Screening point defects in crystals that contain sulfur for a target change in volume per atom

The task was to identify which of 8 point defects in crystals that contain sulfur has a change in volume per atom of 0.47 % within 0.09 %. The change in volume per atom was computed successively for individual candidates with rev-vdW-DF2 in VASP. Values of the distance to the site's neighbours from earlier calculations are collected for all candidates in the following table.

| candidate | crystal structure | defect | mean distance to neighbours (Å) |
|---|---|---|---|
| PtSn2S6 | C2/m | Cl-doped, cell of 27 atoms | 2.703 |
| W3MoSe4S4 | Pmm2 | Sb-doped, cell of 24 atoms | 2.787 |
| WMoTe2S2 | P-6m2 | P-doped, cell of 24 atoms | 2.440 |
| WMoSe2S2 | P3m1 | Sb-doped, cell of 24 atoms | 2.786 |
| WMoS4 | P-6m2 | V-doped, cell of 24 atoms | 2.355 |
| TaCrS4 | P-6m2 | Mn-doped, cell of 24 atoms | 2.314 |
| W2TeSe2S | P3m1 | 8.33% Br | 2.682 |
| W2SeS3 | P3m1 | 12.5% Ta | 2.500 |

The choice of candidates was guided by earlier results for point defects in crystals that contain sulfur, in which a larger distance to the site's neighbours mostly goes with a larger change in volume per atom.

The calculation for P-doped WMoTe2S2, taken first, gives -2.29 %. Since the result is too low, Sb-doped W3MoSe4S4, whose distance to the site's neighbours is larger at 2.787 Å, was calculated next, giving 1.61 %. Linear estimation from the two most recent results points to a distance to the site's neighbours of about 2.686 Å. Among the remaining crystals, W2TeSe2S with 8.33% Br, with 2.682 Å, is closest and gave 0.22 %. A straight line through the two most recent results meets the target at a distance to the site's neighbours near 2.701 Å. The nearest remaining candidate, Cl-doped PtSn2S6 with 2.703 Å, gives 0.43 %. This crystal thus satisfies the target of 0.47 % within the tolerance and is the one sought.